**Search among crystals that contain nitrogen for a target minimum direct gap**

Among 14 crystals that contain nitrogen, we looked for a minimum direct gap of 1.4 eV to within 0.1 eV, calculating one candidate at a time with SCAN in VASP. All calculations started from structures that had been relaxed with rev-vdW-DF2. The table below gives the known mean atomic mass of each candidate.

```
candidate,structure,mean atomic mass (u)
B6SbN5,P-62m,21.39
ScBN2,P3m1,20.95
BN,P-6m2,12.41
AlBN2,P3m1,16.45
AlB2N3,R-3c,15.10
B6PN5,P-62m,13.82
AlBN2,P-6m2,16.45
SnPbNF,Amm2,89.73
InB7N8,Cmm2,18.91
BN,P6_3/mmc,12.41
AlBN2,Pmma,16.45
BSbN2,P-3m1,40.15
In2B3N5,Fmm2,33.21
AlB7N8,Amm2,13.42
```

The choice followed earlier results for crystals that contain nitrogen, in which a higher mean atomic mass was mostly accompanied by a smaller minimum direct gap.

1. We started with AlB2N3, which gave 3.4 eV.
2. Since the result was too high, we chose In2B3N5, with a higher mean atomic mass (33.21 u). Its result was 2.9 eV.
3. Joining the last two results by a straight line gave a mean atomic mass of about 87.54 u. We took SnPbNF, the nearest remaining candidate at 89.73 u, and got 1.3 eV.

This crystal met 1.4 eV, which ended the search after three runs.